InSe (single layer): the share of In replaced by Ga that gives a wanted film height

Question: which share of In replaced by Ga gives InSe (single layer) a film height of 4.79 Å, to within 0.03 Å? Runs with the unnamed plane-wave code at the PBEsol level settle it. The possible settings are 0, 25, 50, 75 and 100 %, and no others.

A first calculation at 75 % yields 5.06 Å. This exceeds the target, but a single run cannot show the direction. At 50 %, the second run yields 5.12 Å. Wrong direction, so we switch to 100 % on the other side and obtain 4.78 Å. That matches 4.79 Å within tolerance, so the search stops here, after three runs. Between the runs, an interpolation puts exactly 4.79 Å near 99.1 %.

The full sequence of runs is given below.

| share replaced (%) | height (Å) |
|---|---|
| 75 | 5.06 |
| 50 | 5.12 |
| 100 | 4.78 |